Which biaxial strain in the (001) plane brings the mean nearest-neighbour distance of Hf5NbN6 (C2/m) to 2.2466 Å? We accept anything within 0.0010 Å. To find out, we run PET-OMat-S in UPET. Nothing between the listed points is computed. The available settings are -1.5, -0.75, 0, +0.75 and +1.5 %.

We start at 0 %. The result is 2.2345 Å. Right now we are too low. From physics, stretching a crystal usually moves its atoms apart. So the next run should use +0.75 %. That run gives 2.2403 Å. A linear estimate from the last two points puts the target near +1.56 %. We run at +1.5 %, the closest available setting. That gives 2.2464 Å. This meets the target 2.2466 Å within the tolerance. No more runs are needed.